## Finding the strain along [001] under uniaxial stress at which MgGeO3 (C2/c) reaches a target volume per atom

At which strain along [001] under uniaxial stress does the volume per atom of MgGeO3 (C2/c) come to 10.78 Å³, within 0.01 Å³? This was determined from LDA calculations in SIESTA. Within this study, runs can be made at 0, +1.2, +2.4 and +3.6 % and at no other setting.

A first calculation at 0 % results in 10.69 Å³. At this stage the result was too low. It is known that stretching a crystal usually gives it more volume, so +2.4 % was chosen next, giving 10.82 Å³. From a straight line through the two most recent points, the target lies at roughly +1.7 %. At +1.2 %, the closest setting available, we obtain 10.75 Å³. Linear interpolation between the results for the adjacent settings +1.2 % and +2.4 % reaches the target of 10.78 Å³ at about +1.7 %, but no available setting lies there. Both results fall outside the tolerance, and the closer one, 10.75 Å³, belongs to +1.2 %.